In search of the right biaxial strain in the (111) plane: the density of HgPt3 (Cu3Au type)

Calculations with PET-OMAD-S, performed in UPET, are used to locate the biaxial strain in the (111) plane at which HgPt3 (Cu3Au type) has a density of 20.274 g/cm³, within 0.020 g/cm³. Within this study, a crystal can be computed at -0.8, 0, +0.8 and +1.6 % only.

An initial run is made at 0 %, and it gives 20.393 g/cm³. It is well established that stretching a crystal usually lowers its density. As the current result was too high, the setting +0.8 % was the sensible next choice, and it returned 20.265 g/cm³. The value is acceptably close to 20.274 g/cm³, and no further runs are required.